In this example we search 11 crystals of three elements for one with a maximum zone-centre phonon frequency without LO shift of 423.0 cm⁻¹, within 20.0 cm⁻¹. Each candidate's maximum zone-centre phonon frequency without LO shift is calculated in turn with PET-OMat-S in UPET 0.3.1. The table below lists the mean atomic mass of each candidate, which is already known.

| candidate | mean atomic mass (u) |
|---|---|
| In3Co2Ni (P-3m1) | 87 |
| FeCo2Pt3 (C2/m) | 126 |
| GaIn2P3 (P3m1) | 65 |
| OsTcO6 (P4/mmm) | 48 |
| Nb6P5C (P2/m) | 60 |
| NiRe2Sn (Ama2) | 137 |
| GeSnO4 (Cmmm) | 43 |
| InB2N3 (P3m1) | 30 |
| HfCoSi4 (Amm2) | 58 |
| AlPbP (P3m1) | 88 |
| Co3Ir3W2 (Amm2) | 140 |

A helpful pattern from earlier results on crystals of three elements is that a higher mean atomic mass usually comes with a lower maximum zone-centre phonon frequency without LO shift. We follow it when choosing. We start with Nb6P5C, whose maximum zone-centre phonon frequency without LO shift comes out as 606.5 cm⁻¹. We are above the target, so we go to AlPbP, whose mean atomic mass is higher at 88 u. This gives 440.9 cm⁻¹. This is within the tolerance, so this crystal is the one we were looking for.